### Which of the films with (110) faces that contain arsenic has the wanted electron affinity

The aim was to find, among 12 films with (110) faces that contain arsenic, one whose electron affinity is 2.74 eV to within 0.05 eV, calculating candidates one after another with PBEsol in VASP. From earlier calculations, the candidates have the following values of mean nearest-neighbour distance.

| candidate | crystal structure | film | mean nearest-neighbour distance (Å) |
|---|---|---|---|
| Cd2As2O7(110) | C2/m | 10.9 Å | 1.803 |
| B3AsP2(110) | – | 10 Å, As at the surface | 1.935 |
| Ga2AsN(110) | – | 8 Å, N at the surface | 2.095 |
| Ga2AsP(110) | – | 8 Å, P at the surface | 2.378 |
| GaAs(110) | zinc blende | 10.0 Å | 2.437 |
| Cd2As2SO6(110) | – | 11 Å, S at the surface | 1.835 |
| AlAs(110) | – | 14 Å, As at the surface | 2.446 |
| BAs(110) | zinc blende | 22.0 Å | 2.054 |
| CdSnAs2(110) | I-42d | 6.5 Å | 2.598 |
| In2AsP(110) | I-42d | 4.2 Å | 2.518 |
| GaAlAs2(110) | Pmn2_1 | 7.2 Å | 2.500 |
| Na2Mg2SbAs(110) | Pmma | 4.5 Å | 2.704 |

The choice is guided by earlier results for films with (110) faces that contain arsenic, in which a larger mean nearest-neighbour distance mostly came with a smaller electron affinity.

The search began with Cd2As2O7(110), with a result of 5.36 eV.

The result exceeds the target, so the next choice was Na2Mg2SbAs(110), with its larger mean nearest-neighbour distance of 2.704 Å. It gives 2.71 eV.

With this the target of 2.74 eV is met within the tolerance, and this crystal is the answer.